This search goes through 12 crystals that contain titanium until one reaches a Debye temperature of 393.4 K within 10.0 K. Calculations use SevenNet-0 in SevenNet 0.13.0, one candidate at a time. Known values of the mean atomic mass for the candidates:

| candidate | mean atomic mass (u) |
|---|---|
| TiVO4 (Cmcm) | 27.13 |
| TiSiO4 (F-43m) | 23.32 |
| HfTi2Nb2N5 (R3m) | 53.01 |
| Ti3TaC4 (Pm-3m) | 46.57 |
| HfTiO (P2/m) | 80.79 |
| Ti3NbMn4 (Fmmm) | 57.03 |
| Ti2MnNi3O8 (R-3m) | 32.48 |
| HfTi2N3 (R32) | 52.71 |
| Ba2TiRuO6 (P4/mmm) | 51.96 |
| TiTaCo2Rh2Ru2 (Pmmm) | 94.33 |
| Ti2CN (P4/mmm) | 30.44 |
| Ti2Pb2SO5 (Amm2) | 62.22 |

The choice of candidate follows a trend seen in earlier results for crystals that contain titanium: a higher mean atomic mass mostly comes with a lower Debye temperature.

Starting with Ti2CN, we obtain a Debye temperature of 859.0 K. Too high. The next candidate, TiTaCo2Rh2Ru2, has a higher mean atomic mass of 94.33 u and gives 308.1 K. The last two results, on a straight line, reach the target at a mean atomic mass of about 84.44 u. We take HfTiO (80.79 u), the nearest remaining, and get 388.0 K. This crystal meets the target of 393.4 K within tolerance, so the search stops.